# Finding the strain along [1-100] under uniaxial stress that gives WMo2C3 (P-6m2) a wanted transverse strain

At which strain along [1-100] under uniaxial stress does the transverse strain of WMo2C3 (P-6m2) reach -0.217 %, within 0.040 %? This is answered with PET-MAD-S 1.6 calculations in UPET 0.3.1. The calculations are limited to -2, -1, +1 and +2 %, and no other settings are possible.

The first run, at +2 %, gives -0.413 %. The value so far is too low. Since a crystal that is stretched in one direction usually shrinks across it, the next setting should lie on the side that corrects this, so the next run uses +1 %. It gives -0.204 %. Since this lies within the tolerance, the setting is accepted and the search ends. For exactly -0.217 %, interpolation between the runs suggests a setting of about +1.06 %.